### Pressure needed for a given electronic permittivity in Rb2S (antifluorite)

We search for the pressure that brings the electronic permittivity of Rb2S (antifluorite) to 3.37. The tolerance is 0.01. All runs use PBE in Quantum ESPRESSO 7.5. Calculations can be done for 0, 1.5, 3 and 6 GPa and for no other setting.

A run at 0 GPa comes first. It gives 3.19.

The first run sat at the edge of the available settings. Its value came out too low. All remaining candidates lie on one side, and 3 GPa is next. It yields 3.27.

The last two runs, joined by a straight line, hit the target near 6.8 GPa. The closest available setting is 6 GPa, which gives 3.37.

This is within the tolerance of the target, 3.37. The search ends here, after three runs.